Search among 12 crystals that contain aluminium for a Young's modulus of 110.58 GPa, within 6.00 GPa. Method: PET-OMat-S in UPET, one candidate per run.

For each candidate, the formation energy is already available from earlier calculations. Values are listed below.

| candidate | structure | formation energy (eV/atom) |
|---|---|---|
| Al2Fe | I4/mmm | -0.3612 |
| AlGa4InN6 | Cm | -0.5444 |
| Al4InN5 | Immm | -0.8402 |
| Al3NiCuPt | P4mm | -0.6026 |
| CaYAl8 | Cmmm | -0.2178 |
| Al2GaBSb2As2 | Cm | -0.0662 |
| Al5Ni | P2/m | -0.1452 |
| AlInBAs3 | Cm | -0.0916 |
| NbAlCo2 | P4/mmm | -0.3487 |
| Nb6AlPt | Pm-3 | -0.3148 |
| Al5RhWMo | P4/mmm | -0.1792 |
| TiAl2Co4W | P4/mmm | -0.3327 |

Among crystals that contain aluminium, a higher formation energy mostly goes with a lower Young's modulus, according to earlier results. The search uses this.

TiAl2Co4W is calculated first: 224.49 GPa. Above target. Al2GaBSb2As2, whose formation energy is higher at -0.0662 eV/atom, gives 95.34 GPa. Linear estimate: target at formation energy ≈ -0.0976 eV/atom. The closest remaining candidate, AlInBAs3 at -0.0916 eV/atom, gives 104.79 GPa. This is the crystal that was sought. The search ends.